# Finding the pressure that gives TaAlCoRu (P4mm) a chosen lattice parameter a

Our target is a lattice parameter a of 3.074 Å for TaAlCoRu (P4mm), within 0.001 Å. We vary the pressure and calculate each setting with PBE in CP2K 2026.2. Here the calculation accepts only a few settings, namely 0, 2, 4 and 6 GPa.

At 0 GPa, our first run yields 3.103 Å.

So far the result is too high. We know that pressure usually shortens the lattice parameters. This points us to 2 GPa, and the run there gives 3.093 Å.

A straight line through the last two runs reaches the target at about 5.8 GPa. The nearest available setting is 6 GPa, which gives 3.074 Å.

With this value inside the tolerance, the search is complete after three runs.